Which of 13 crystals of two elements has a density of 7.6 g/cm³, to within 0.4 g/cm³? The density is calculated with MACE-MPA-0 in MACE, one candidate at a time.

The table lists the candidates together with their mean atomic masses, which are already known.

```
candidate	structure	mean atomic mass (u)
W5Te8	C2/m	149.23
Si3Ge2	Imm2	45.90
IrSi	CsCl type	110.15
Ta2S5	Cmmm	74.60
Si7Pb	Pm	50.47
CO2	I-4m2	14.67
NbS	I4_1md	62.48
SiSn7	Cm	107.38
Mo3Ge	Pm-3n	90.12
HfCd	P4/nmm	145.45
Co2Ir	I4/mcm	103.36
Si7Ge5	P3m1	46.65
V2S5	Cmmm	37.45
```

We are guided by earlier results for crystals of two elements: within this group, a higher mean atomic mass mostly goes with a higher density. Take Si7Ge5 first. Its calculated density is 3.6 g/cm³. The result is below the target. The next candidate should have a higher mean atomic mass, and Mo3Ge, at 90.12 u, gives 9.8 g/cm³. Drawing a straight line through the two most recent results, we expect the target near a mean atomic mass of 74.70 u. The closest remaining candidate is Ta2S5, at 74.60 u, which yields 5.0 g/cm³. After three runs, the position is as follows. The search rule and the values already obtained place the wanted mean atomic mass between 74.60 u and 90.12 u, yet no remaining candidate lies within those limits. The nearest we came was Mo3Ge, with 9.8 g/cm³.